The question is which of 12 crystals that contain tantalum reaches a formation energy of -0.45 eV/atom within 0.10 eV/atom. Calculations with SevenNet-0 in SevenNet address one candidate at a time. Candidates and their known mean atomic mass:

```json
[
  {"candidate": "ScTaPb2O6", "structure": "Amm2", "mean atomic mass (u)": 73.6},
  {"candidate": "TaMoC2", "structure": "P-3m1", "mean atomic mass (u)": 75.2},
  {"candidate": "TaPd3", "structure": "I4/mmm", "mean atomic mass (u)": 125.1},
  {"candidate": "Ta4CoRu", "structure": "P4/mmm", "mean atomic mass (u)": 147.3},
  {"candidate": "ScTaCo2", "structure": "P4/mmm", "mean atomic mass (u)": 85.9},
  {"candidate": "TaV2Co6Ni3", "structure": "R-3m", "mean atomic mass (u)": 67.7},
  {"candidate": "LiTaNbHO6", "structure": "R3", "mean atomic mass (u)": 37.8},
  {"candidate": "Ta2Cu3Ag", "structure": "P3m1", "mean atomic mass (u)": 110.1},
  {"candidate": "TaNbCo4", "structure": "P-6m2", "mean atomic mass (u)": 84.9},
  {"candidate": "Sr2TaBiO6", "structure": "P4/mmm", "mean atomic mass (u)": 66.1},
  {"candidate": "TaCo2", "structure": "cubic Laves", "mean atomic mass (u)": 99.6},
  {"candidate": "Ta2Mo", "structure": "Fmmm", "mean atomic mass (u)": 152.6}
]
```

For crystals that contain tantalum, earlier results indicate that mean atomic masses and formation energies mostly rise together. Candidates are chosen accordingly.

The search begins with Ta2Mo, which gives -0.16 eV/atom. A candidate with a lower mean atomic mass should bring the value down. The next one is Ta4CoRu, whose mean atomic mass is 147.3 u, and it gives 0.10 eV/atom. The result for Ta4CoRu moved away from the target, against the rule of thumb. Mean atomic mass is not all that counts. The search continues. A candidate with a lower mean atomic mass should bring the value down. The next one is TaPd3, whose mean atomic mass is 125.1 u, and it gives -0.47 eV/atom. This is the crystal that was sought. The search ends.